## Effect of pressure on the lattice parameter c of MnCd2O4 (I4/mmm)

The target is a lattice parameter c of 11.74 Å for MnCd2O4 (I4/mmm), within 0.01 Å. To find the pressure that gives it, runs with LDA in CP2K 2026.2 were made. Runs are restricted to 0, 2.5, 5 and 7.5 GPa, and no intermediate settings can be computed.

The search begins at 0 GPa, which gives 11.84 Å. So far the value is too high. Since pressure usually shortens the lattice parameters, the next setting lies on the side that corrects this, and 2.5 GPa gives 11.79 Å. From a linear estimate through the last two runs, the target lies at about 5.0 GPa. The closest setting, 5 GPa, gives 11.74 Å. This lies within the tolerance, and the search ends here.